# Matching a required Debye temperature within a set of crystals of space group Cm

Using SevenNet-0 in SevenNet, the Debye temperature is calculated for one candidate after another, in order to find which of 12 crystals of space group Cm reaches 331 K within 10 K. Already known for all candidates is the mean atomic mass, listed in the table below.

| candidate | mean atomic mass (u) |
|---|---|
| CoNi4Pt3Si8 | 69 |
| MgZn4O5 | 37 |
| Al3GaSe6 | 62 |
| Mg2Al3InO8 | 27 |
| Ga2Se2S | 66 |
| La2SiGeO7 | 45 |
| TaNb2Al7Cu2 | 57 |
| TiCu4GeSe6 | 71 |
| Y3Sc2GaN6 | 43 |
| CrCo10W | 69 |
| Zr4Se3S5 | 64 |
| MgIn2Cd2SiO8 | 45 |

Among crystals of space group Cm, the Debye temperature has in earlier results mostly fallen as the mean atomic mass rises, and the search is guided accordingly.

The search begins with MgZn4O5. Its Debye temperature is calculated to be 408 K. The result lies above the target. The next choice is therefore MgIn2Cd2SiO8, whose mean atomic mass of 45 u is higher. Its result is 365 K. As the value exceeds the target, the next candidate should have a higher mean atomic mass. This is TaNb2Al7Cu2, at 57 u, which gives 338 K. With 338 K, TaNb2Al7Cu2 meets the target of 331 K. In total, three runs were needed.